**Finding the pressure that gives Al2PN (P-6m2) a chosen mean nearest-neighbour distance**

Suppose we want the mean nearest-neighbour distance of Al2PN (P-6m2) to be 2.1068 Å, within 0.0008 Å. At which pressure does this happen? We find out through calculations with PBE+D3(BJ), run in GPAW. Only 0, 2, 4 and 6 GPa are available as settings for the runs, and any answer must be chosen from among them.

Our first calculation, at 6 GPa, yields 2.0957 Å.

Since the result so far is too low and since pressure usually brings the atoms closer together, the sensible next step is 2 GPa. Running it gives 2.1069 Å.

This is close enough to 2.1068 Å to count as a match, so no further runs are needed. In total we made two runs.

Interpolating between the calculated points, we estimate that the value would be exactly 2.1068 Å at roughly 2.04 GPa.